One at a time, 13 crystals of space group R-3c that contain oxygen are examined with PBE+U in VASP 6.6.1 to find a crystal whose volume per atom comes to 15.24 Å³, within 0.10 Å³.

As a guide, the following table gives the mean atomic mass of each crystal, already known.

| candidate | mean atomic mass (u) |
|---|---|
| Ba3LuCrO6 | 66.81 |
| Sr3ScFeO6 | 41.79 |
| Sr3FeSbO6 | 48.77 |
| Ca3GaFeO6 | 31.07 |
| Sr3FeCoO6 | 43.06 |
| Ba3CrRhO6 | 60.26 |
| Sr3FeRhO6 | 47.06 |
| Sr3FeIrO6 | 55.17 |
| Mn3CoCuO6 | 34.84 |
| BaTiFe2O6 | 39.29 |
| EuZrB2O6 | 36.08 |
| BaMnB2O6 | 30.99 |
| Ba3MnGaO6 | 57.51 |

In crystals of space group R-3c that contain oxygen, as earlier calculations show, a higher mean atomic mass mostly coincides with a larger volume per atom. The search takes this tendency as its guide.

1. Calculated first, Mn3CoCuO6 has a volume per atom of 11.74 Å³.
2. Since the value is too low, the next candidate should have a higher mean atomic mass. Ba3CrRhO6, with 60.26 u, gives 15.29 Å³.

This crystal is therefore the one sought, and the search ends here.